At which strain along [001] under uniaxial stress does the density of Zr2HfTiO8 (P-42m) come to 6.729 g/cm³, within 0.006 g/cm³? Calculations with PBE in VASP are used to answer this. Calculations are available only at the following settings: -1.5, 0, +1.5 and +3 %.

A first calculation at +1.5 % gives 6.692 g/cm³.

It is known that stretching a crystal usually lowers its density. With the current value too low, the next run therefore uses 0 % and returns 6.732 g/cm³. That is within the tolerance: 0 % gives 6.732 g/cm³, and two runs were needed in all.